Using r2SCAN in VASP 6.6.1, we search for the share of In replaced by Al that gives ScInN2 (C2/m) a volume per atom of 12.15 Å³, within 0.10 Å³. The choice is limited to 0, 33.3, 66.7 and 100 %, because runs were possible only at these settings.

The first run, at 33.3 %, gives 11.35 Å³.

The value is too low. Since a single run does not show the direction, a second run follows at 0 %, giving 12.11 Å³. This is within the tolerance, so the search ended after two runs.